## Finding the biaxial strain in the (110) plane that gives CaFe2As2 (I4/mmm) a chosen maximum zone-centre phonon frequency without LO shift

The biaxial strain in the (110) plane is varied until the maximum zone-centre phonon frequency without LO shift of CaFe2As2 (I4/mmm), calculated with PBEsol in VASP 6.6.1, lies within 1.0 cm⁻¹ of 340.3 cm⁻¹. Calculations are available only at -2.4, -1.6, -0.8 and 0 %.

The first result, at 0 %, is 333.9 cm⁻¹.
Too low at the end of the range: the first run leaves only one side to search. Running -0.8 % next gives 340.6 cm⁻¹.
The result is within the tolerance, and no further run is needed.
Interpolation between the runs puts exactly 340.3 cm⁻¹ at about -0.764 %.